The goal is a lattice parameter c of 6.2228 Å for YAg (CsCl type), with a tolerance of 0.0060 Å. We vary the share of Ag replaced by Zn and calculate each case with r2SCAN in VASP 6.6.1. The choice is restricted. Runs are possible at 0, 33.3, 66.7 and 100 %, and not at values in between.

The search begins at 0 %, and this run gives 6.2852 Å.

The first setting tried was the outermost one available. The value it produced was too high. Only one direction is left open. The next run uses 33.3 % and returns 6.2610 Å.

A straight line through the last two runs reaches the target at about 86 %. The nearest available setting is 100 %, which gives 6.1727 Å.

A linear estimate from the last two runs puts the target at about 62 %. The closest setting we can use is 66.7 %, and it gives 6.2190 Å.

That is close enough to 6.2228 Å, and we can stop here.